### Ga8As7P (Cm): share of Ga replaced by Al needed for a given band gap

Goal: find the share of Ga replaced by Al at which the band gap of Ga8As7P (Cm) reaches 0.566 eV, within 0.060 eV. Calculated with PBE in VASP. We can compute at 0, 25, 62.5, 75 and 100 % and at no other settings.

Run 1, at 0 %, gives 0.305 eV.

The first run used the setting at one end of the range. Its value was too low. Only settings on one side are left, so 25 % is next. It gives 0.606 eV.

Close enough to 0.566 eV. Search done after two runs.

Between the runs, 0.566 eV is reached at about 21.7 % by interpolation.